To settle which biaxial strain in the (001) plane yields a strain normal to the plane of 1.09 % for Sr2HfRuO6 (P4/mbm), within 0.10 %, a series of LDA calculations was run in VASP. Runs are available at -2, -1, +1 and +2 % and at no other settings.

The search begins at +2 %, where the result is −1.02 %. So far the result is too low. Physics offers a guide here: a crystal that is stretched in a plane usually gets thinner across it. Following that hint, the next run uses −1 % and yields 0.54 %. A linear estimate from the last two runs points to roughly −2.1 %, so the next run uses the nearest available setting, −2 %, and yields 1.11 %. This result is close enough to the target of 1.09 %, and the search stops.